The task is to find, among 13 carbon vacancies, one with a defect formation energy of -1.17 eV ± 0.20 eV. Candidates are calculated one after another with PBEsol in GPAW.

The table below summarises the maximum shift of a host atom for each candidate, taken from earlier calculations.

| candidate | crystal structure | defect | max. shift of a host atom (Å) |
|---|---|---|---|
| Ga4C3 | R-3m | C vacancy (6-fold site), cell of 27 atoms | 0.06 |
| SiC | P3m1 | C vacancy (site 5 of 5), cell of 39 atoms | 0.04 |
| Si6GeSn2C7 | P3m1 | C vacancy (site 7 of 7), cell of 47 atoms | 0.39 |
| Si3C | P3m1 | C vacancy, cell of 35 atoms | 1.48 |
| Ge7C | C2/m | C vacancy, cell of 31 atoms | 1.68 |
| YCI | – | C vacancy, sheet, cell of 23 atoms | 0.63 |
| TiTa2C3 | Immm | C vacancy (site 2 of 2), cell of 29 atoms | 0.11 |
| WMoC2 | Pmm2 | C vacancy (next to 4 Mo and 2 W), cell of 31 atoms | 0.03 |
| TiSi4C5 | P3m1 | C vacancy (site 3 of 5), cell of 39 atoms | 0.12 |
| NbSi3C4 | P3m1 | C vacancy (site 2 of 4), cell of 31 atoms | 0.36 |
| Si2GeC | Pm | C vacancy (site 2 of 3), cell of 23 atoms | 1.13 |
| WSiC2 | P3m1 | C vacancy (next to 4 W), cell of 31 atoms | 0.30 |
| In2CS | R3m | C vacancy, cell of 27 atoms | 0.77 |

In earlier results for carbon vacancies, those with a larger maximum shift of a host atom mostly had a lower defect formation energy. This trend is used to decide which candidate to try next.

The first candidate is the C vacancy in WMoC2, with a defect formation energy of 2.48 eV. Since the value is too high, the next crystal should have a larger maximum shift of a host atom. The choice is the C vacancy in Si2GeC, at 1.13 Å, and it yields 0.01 eV. Assuming a linear relation through the last two results, the target corresponds to a maximum shift of a host atom of about 1.66 Å. The remaining candidate closest to this is the C vacancy in Ge7C, with a maximum shift of a host atom of 1.68 Å, and it yields -1.15 eV. That is within the tolerance, so this is the crystal the search was meant to find.